### Searching crystals of space group P4mm for a wanted density

Which of 10 crystals of space group P4mm has a density of 3.18 g/cm³, within 0.20 g/cm³? We calculate the density for one candidate at a time with PBE in VASP.

The table below lists the known mean atomic mass of each candidate.

```
candidate,mean atomic mass (u)
Al4B3Sb,33
Al3NiSi,34
Ti3PdSi,56
LiS3,26
Zn2BeTe3,87
Ga2SnSe3,83
Sc3BN2,29
Ga2Ge3O,62
Zn3Bi2,123
CaNdAu3,155
```

To choose the next candidate, we rely on a trend seen in earlier results for crystals of space group P4mm: a higher mean atomic mass mostly comes with a higher density. Our first choice is Zn2BeTe3. Its density is 5.01 g/cm³. Too high, so we move to a lower mean atomic mass and try Ti3PdSi (56 u). Its result is 4.64 g/cm³. The value is too high. LiS3 has a lower mean atomic mass, namely 26 u, so it comes next, giving 1.77 g/cm³. A linear estimate from the last two results places the target near a mean atomic mass of 41 u. The closest remaining candidate is Al3NiSi, at 34 u, which gives 3.12 g/cm³. This is the crystal we were looking for, and the search ends here.